### Searching crystals that contain vanadium for a target elastic constant C33

This search goes through 13 crystals that contain vanadium until one reaches an elastic constant C33 of 647.0 GPa within 30.0 GPa. Calculations use PBEsol in the unnamed plane-wave code, one candidate at a time.

Previous calculations provide the volume per atom of every candidate, as listed below.

| candidate | volume per atom (Å³) |
|---|---|
| Li4TaV2BiO12 (R3) | 10.1 |
| VMoC (P3m1) | 11.4 |
| TaV2N3 (P-6m2) | 9.2 |
| V2SnC (P6_3/mmc) | 13.2 |
| VSiO4 (I4_1md) | 8.7 |
| Rb4VGaF12 (P-3m1) | 17.1 |
| Hf2TiVN4 (I4/mmm) | 10.4 |
| Nb3VCN3 (P3m1) | 10.3 |
| VCo2Si2 (I4/mmm) | 12.0 |
| VB2 (P6/mmm) | 7.7 |
| VW2N3 (R32) | 9.5 |
| VSiGe (I4mm) | 13.4 |
| ZrHf2VN4 (P3m1) | 10.8 |

Earlier results for crystals that contain vanadium show that those with a larger volume per atom mostly have a lower elastic constant C33. This guides the choice of the next candidate.

1. Starting with Rb4VGaF12, we obtain an elastic constant C33 of 13.5 GPa.
2. Since the value is too low, we choose VMoC, whose volume per atom is smaller at 11.4 Å³. The result is 478.8 GPa.
3. The last two results, on a straight line, reach the target at a volume per atom of about 9.3 Å³. We take TaV2N3 (9.2 Å³), the nearest remaining, and get 903.1 GPa.
4. From a linear estimate, the target lies at a volume per atom of about 10.5 Å³. Among the candidates left, Hf2TiVN4 is closest with 10.4 Å³, giving 632.0 GPa.

This crystal meets the target of 647.0 GPa within tolerance, so the search stops.